## Screening films that contain vanadium for a target density of states near the Fermi level

We look among 10 films that contain vanadium for one with a density of states near the Fermi level of 0.575 states/eV per atom, within 0.030 states/eV per atom. The candidates are calculated one after the other with PBEsol, using VASP 6.6.1. Earlier calculations give the mean nearest-neighbour distance for every candidate, as set out in the following table.

| candidate | crystal structure | film | mean nearest-neighbour distance (Å) |
|---|---|---|---|
| VC(001) | rock salt | 14.4 Å | 2.0088 |
| V2CO(11-20) | R-3m | 4.4 Å | 1.9711 |
| VPt3(111) | Cu3Au type | 6.7 Å | 2.6713 |
| V4GaS8(001) | F-43m | 14.4 Å | 2.2675 |
| TaNbVC3(010) | Imm2 | 8.7 Å | 2.0761 |
| VNiP(110) | half-Heusler | 9.5 Å | 2.2755 |
| VRh2Sn(100) | I4/mmm | 4.0 Å | 2.5798 |
| VAl3O6(0001) | – | 9 Å, V at the surface | 1.8360 |
| VWSi4(110) | C2/m | 8.8 Å | 2.5057 |
| V3Co2RuSi3(100) | Imm2 | 5.8 Å | 2.2781 |

For films that contain vanadium, previous results indicate that the density of states near the Fermi level is mostly higher where the mean nearest-neighbour distance is larger. The search makes use of this when choosing the next crystal. First, VAl3O6(0001) is calculated, giving 0.510 states/eV per atom. That is too low, so the next candidate is a crystal with a larger mean nearest-neighbour distance: VC(001), whose mean nearest-neighbour distance is 2.0088 Å. It gives 0.571 states/eV per atom. This crystal is therefore the one we were looking for, and no further candidates need checking.